At what share of In replaced by Al does the formation energy of In2O3 (C2/m) reach −1.586 eV/atom, within 0.080 eV/atom? Calculations with PBEsol in VASP answer this. Each run must use one of the listed settings. These are 0, 25, 50, 75 and 100 %.

We start at 25 %. The result is −1.897 eV/atom. The result is too low. One run says nothing about direction. So 75 % is tried. The result is −2.690 eV/atom. By a straight line through the last two points, the target lies at about 5 %. The run at 0 %, the nearest setting, gives −1.597 eV/atom. Close enough. The target of −1.586 eV/atom is reached, and the search ends after three runs.